At what pressure does the density of AgBiO2 (P4mm) come to 10.501 g/cm³, within a tolerance of 0.040 g/cm³? This is settled by calculations at the PBEsol level in Quantum ESPRESSO 7.5. Calculations are, however, available only at 0, 1.5, 3, 4.5 and 6 GPa, so the answer must be drawn from these settings alone.

The calculation at 0 GPa returns 9.705 g/cm³. It is known that pressure raises the density. As the result obtained so far is too low, the search moves accordingly to 3 GPa, where the value is 10.168 g/cm³. Drawing a straight line through the two most recent results, one expects the target at roughly 5.2 GPa. At 4.5 GPa, the nearest available setting, the value is 10.358 g/cm³. On a linear estimate, the target should be met at approximately 5.6 GPa. The closest setting on offer is 6 GPa, and there the result is 10.527 g/cm³. The target of 10.501 g/cm³ is thereby met to within the tolerance, and the search stops here.

For reference, every run is gathered in the following table, arranged in the order in which it was made.

```
pressure (GPa)  density (g/cm³)
0                         9.705
3                        10.168
4.5                      10.358
6                        10.527
```